**Thickness of a film with (110) faces needed for the target electron affinity of AlAs (zinc blende)**

The task is to find the thickness of a film with (110) faces giving AlAs (zinc blende) an electron affinity of 4.352 eV, to within 0.030 eV. Runs are done with PBE in GPAW. Structures come from an earlier relaxation with PBEsol. The available settings are limited to 6, 10, 14.1 and 18.1 Å.

The first run, at 6 Å, gives 4.957 eV.

Result of the first run: too high, at the end of the range of settings. The search therefore continues on the one remaining side, with 10 Å, which gives 4.434 eV.

Still short of the target after a step in the right direction. The next run, at 14.1 Å, gives 4.371 eV.

This is close enough to the target, and the search ends after three runs.